The question now is which of 13 crystals that contain lead has an effective electron mass of 0.618 mₑ, to within 0.020 mₑ. I calculate the effective electron mass with PBE in Quantum ESPRESSO 7.5, one candidate at a time.

Here is the band gap of each candidate, as found in earlier calculations.

```
candidate,structure,band gap (eV)
PbCl2,rutile,3.11
MgZnPbS3,Imm2,0.70
CsPbIF2,P4/mmm,2.19
MgPb2SeS2,P3m1,0.58
CsTlPb2Br6,Pmn2_1,2.79
BaPbSO5,Cm,3.51
CsTl3Pb4Br12,Pm,2.69
ZrSnPb2O6,R3m,2.97
MgMoPb2O6,C2/m,1.44
CsPbICl2,P4/mmm,1.66
Sr2HfPbO6,Amm2,0.67
GePb2SeS2,P3m1,0.50
GePbI4,C2/m,1.10
```

I rely on a pattern seen earlier for crystals that contain lead: those with a larger band gap mostly show a larger effective electron mass. For ZrSnPb2O6, the first candidate, I find 0.366 mₑ. Since the value lies below the target, I choose a crystal with a larger band gap. This is BaPbSO5 (3.51 eV), which gives 0.814 mₑ. Drawing a straight line through the two latest points, I expect the target at a band gap of about 3.27 eV. I take PbCl2, at 3.11 eV, the nearest one left, and obtain 0.630 mₑ. This is close enough to the target of 0.618 mₑ, so I stop here with this crystal after three runs.